To identify the share of O replaced by S giving a lattice parameter c of 6.5392 Å (tolerance 0.0009 Å) for ZrTi3O8 (Cmmm), we performed MACE-MPA-0+D3(BJ) calculations in MACE 0.3.16 at several settings. Runs are available at 0, 25, 62.5, 75 and 100 % and at no other settings.

At 25 %, the calculated value is 6.1165 Å.

The value is too low. A further run at 0 % was needed to determine the direction of the trend, and gives 6.0909 Å.

The last step went in the wrong direction, so the next run was made on the other side, at 62.5 %. It gives 6.5365 Å.

The change is in the correct direction but too small. A run at 75 %, further along, gives 6.5388 Å.

This meets the target within the tolerance, and the search is therefore complete.